## Lattice parameter b of In3TeSeS (Cm) as a function of pressure

The target is a lattice parameter b of 3.90 Å for In3TeSeS (Cm), to within 0.01 Å. The setting varied is pressure, and each run uses SevenNet-0+D3(BJ) in SevenNet 0.13.0. The data cover the settings 0, 1.5, 3 and 4.5 GPa and no others.

Starting at 1.5 GPa yields 3.99 Å.

So far the result is too high, and pressure usually shortens the lattice parameters. The search therefore moves to 3 GPa, which gives 3.94 Å.

Drawing a straight line through the two latest results puts the target near 4.2 GPa. At 4.5 GPa, the nearest setting, the result is 3.90 Å.

The search is complete after three runs, since the result lies within the tolerance.